This section seeks, among 13 germanium-doped crystals that contain nitrogen, one whose substitution energy is 6.694 eV within 0.200 eV. Each candidate is calculated in turn with PBEsol in the unnamed code.

The table below lists the change in volume per atom of each candidate, taken from earlier calculations.

| candidate | crystal structure | defect | change in volume (%) |
|---|---|---|---|
| MgCN2 | R-3m | Ge-doped, cell of 64 atoms | 3.5 |
| CuPN2 | I-42d | Ge-doped, cell of 32 atoms | 5.7 |
| MgSiN2 | Pna2_1 | Ge-doped, cell of 32 atoms | 6.0 |
| Mg2InSbN4 | Pmn2_1 | Ge-doped, cell of 32 atoms | -1.6 |
| Al3InN4 | P3m1 | Ge-doped, cell of 32 atoms | 0.7 |
| YSc3InN5 | I4mm | Ge-doped, cell of 50 atoms | 2.9 |
| In8As5N3 | I-4m2 | Ge-doped, cell of 32 atoms | 0.0 |
| ZrZnN2 | P3m1 | Ge-doped, cell of 36 atoms | 3.0 |
| Si2CN4 | Aea2 | Ge-doped, cell of 28 atoms | -2.5 |
| Al2GaInN4 | Cm | Ge-doped, cell of 32 atoms | 1.4 |
| NaNO3 | R-3c | Ge-doped, cell of 30 atoms | 4.5 |
| Mg2InPN4 | Pmn2_1 | Ge-doped, cell of 64 atoms | -0.5 |
| NbN | WC type | Ge-doped, cell of 36 atoms | 0.2 |

As earlier results for germanium-doped crystals that contain nitrogen show, those with a larger change in volume per atom tend to have a higher substitution energy, which serves as a guide in choosing candidates.

First, Ge-doped ZrZnN2 is calculated, giving a substitution energy of 3.925 eV. Since the value is too low, a crystal with a larger change in volume per atom is chosen next. This is Ge-doped MgSiN2, with 6.0 %, and it gives 6.656 eV. This crystal is therefore the one that was sought.